The target is a mean nearest-neighbour distance of 3.0531 Å for YCu (CsCl type), to within 0.0100 Å. Runs with PBEsol in VASP 6.6.1 at different values of the share of Cu replaced by In are used to locate it. The calculations are restricted to the following settings: 0, 25, 50, 75 and 100 %.

The initial setting is 75 %, and it gives 3.1669 Å.

Because the value lies above the target and the direction is not yet known, we add a run at 100 %. It yields 3.2079 Å.

Based on a linear estimate through the last two runs, the target should lie at about 6 %. At 0 %, the nearest available setting, the result is 2.9653 Å.

A straight line through the last two runs reaches the target at about 36 %. The nearest available setting is 25 %, which gives 3.0487 Å.

The run at 25 % gives 3.0487 Å, which meets the target of 3.0531 Å. In total, four runs were needed.